The aim is the pressure at which the mean nearest-neighbour distance of BaAl2SnO6 (P4/mmm) comes to 1.9947 Å, within 0.0020 Å. The runs use PBEsol in VASP 6.6.1. No setting other than 0, 4, 8 and 12 GPa can be run.

At 0 GPa, the first run yields 2.0092 Å. The value so far is too high. Since pressure usually brings the atoms closer together, the next run uses 4 GPa, which gives 1.9956 Å. This is within the tolerance, so the search ends.